### Which of the crystals that contain selenium has the wanted band gap: work so far

The question is which of 12 crystals that contain selenium has a band gap of 3.304 eV, within 0.100 eV. We calculate the band gap with PBE0@PBE in GPAW, one candidate at a time. Before these calculations, the structures had already been relaxed with PBE. To guide the choice, the table gives the mean atomic mass of every candidate, which we already have.

| candidate | structure | mean atomic mass (u) |
|---|---|---|
| MgPb4Se2S3 | Cm | 110.7 |
| MgZnSe2 | P6_3mc | 61.9 |
| AlAgSe2 | I-42d | 73.2 |
| Ga2Tl2Te3Se | Cmcm | 126.2 |
| NaLiSe | half-Heusler | 36.3 |
| HfSe2 | P2_1/c | 112.1 |
| YHSe | P-6m2 | 56.3 |
| SnPbTeSe | R3m | 133.1 |
| HfSnSe4 | I-4 | 102.2 |
| ZnCd2Se3 | I-4m2 | 87.9 |
| Mg2BeSeS2 | P3m1 | 33.5 |
| ZnPbTeSe | P3m1 | 119.8 |

Among crystals that contain selenium, a higher mean atomic mass has mostly gone together with a smaller band gap in earlier results. That trend helps decide which candidate to try next.

The search begins with ZnPbTeSe, with a band gap of 1.825 eV. This falls short of the target. A candidate with a lower mean atomic mass is needed, and MgZnSe2, with a mean atomic mass of 61.9 u, gives 3.239 eV. This is within the tolerance, so this crystal is the one sought.